**Searching crystals with the wurtzite structure for a chosen volume per atom**

To find which of 8 crystals with the wurtzite structure reached a volume per atom of 28.43 Å³, within 0.50 Å³, candidates were calculated singly with PBEint in GPAW 26.7.0. For each candidate, the mean atomic mass was known beforehand:

| candidate | mean atomic mass (u) |
|---|---|
| MnS | 43 |
| GaP | 50 |
| GaAs | 72 |
| CdSe | 96 |
| ZnS | 49 |
| AlN | 20 |
| SiC | 20 |
| GaN | 42 |

Previous calculations on crystals with the wurtzite structure had shown a tendency for the volume per atom to be larger when the mean atomic mass was higher. That tendency guided which candidate came next.

The calculation for GaP, the first candidate, gave 20.82 Å³. That was too low, so the next candidate had a higher mean atomic mass: GaAs, with 72 u. It gave 23.29 Å³. The value was too low, pointing to a higher mean atomic mass. The next candidate, CdSe with 96 u, gave 28.59 Å³. The match was close enough to 28.43 Å³, and the search among the crystals ended with this one.